# A wanted bulk modulus among crystals of three elements: work so far

I have 11 crystals of three elements to choose from, and I want one with a bulk modulus of 175 GPa within 6 GPa. I compute the bulk modulus for one candidate at a time, with MACE-MPA-0 in MACE 0.3.16.

For each candidate, the mean nearest-neighbour distance from earlier calculations is listed below.

```
candidate          mean nearest-neighbour distance (Å)
VMnBe (Ama2)                                    2.3394
Ta2Zn2O7 (Fd-3m)                                2.0442
Pt2SiGe (P4mm)                                  2.4773
TiFeCo2 (Heusler)                               2.5173
Li2MgP (Pnma)                                   2.5406
Pb6SeS5 (P-3m1)                                 3.0206
Ti2Al5Ru (P4/mmm)                               2.6988
CrMoN2 (P3m1)                                   2.0961
In4As3P (R3m)                                   2.6415
Y2Mg3Sb4 (P-43m)                                2.9648
MgZnSe2 (R-3m)                                  2.7017
```

For crystals of three elements, the bulk modulus is mostly lower where the mean nearest-neighbour distance is larger, according to earlier results. This guided my choice.

1. Starting with MgZnSe2, I get 67 GPa for the bulk modulus.
2. The value is too low. So the next pick is VMnBe, whose mean nearest-neighbour distance is smaller, at 2.3394 Å. It gives 184 GPa.
3. From a linear estimate over the last two runs, the mean nearest-neighbour distance should be about 2.3673 Å. The closest remaining candidate is Pt2SiGe at 2.4773 Å, which gives 179 GPa.

This crystal is the one that matches the target of 175 GPa, so the search is complete.